Which of these 14 crystals with the cubic perovskite structure comes to a maximum zone-centre phonon frequency without LO shift of 342 cm⁻¹, within 40 cm⁻¹? Each is calculated in turn with PBEsol using VASP 6.6.1. For each candidate, the bulk modulus is already known from previous calculations:

```
candidate  bulk modulus (GPa)
HfSnO3                 181.93
KMgCl3                  35.11
CaCuH3                  82.94
HfPbO3                 181.37
SrCuH3                  75.65
TaClF3                 159.52
TlGeI3                  23.33
BaPbO3                 112.28
SrWO3                  211.86
LaAlSe3                 74.24
HfGeO3                 183.72
BaZrO3                 163.40
CsSnF3                  47.89
AgWO3                  241.40
```

The choice of candidate follows a pattern seen earlier for crystals with the cubic perovskite structure. Where the bulk modulus is higher, the maximum zone-centre phonon frequency without LO shift is mostly higher as well.

1. The first candidate is BaZrO3, with a maximum zone-centre phonon frequency without LO shift of 500 cm⁻¹.
2. Since the value exceeds the target, BaPbO3 follows, with a lower bulk modulus of 112.28 GPa. It yields 561 cm⁻¹.
3. For BaPbO3 the value went the wrong way, although the rule of thumb suggested otherwise. The bulk modulus alone does not decide the outcome. Since the value exceeds the target, LaAlSe3 follows, with a lower bulk modulus of 74.24 GPa. It yields 321 cm⁻¹.

With a value this close to the target of 342 cm⁻¹, this crystal is the answer, found after three runs.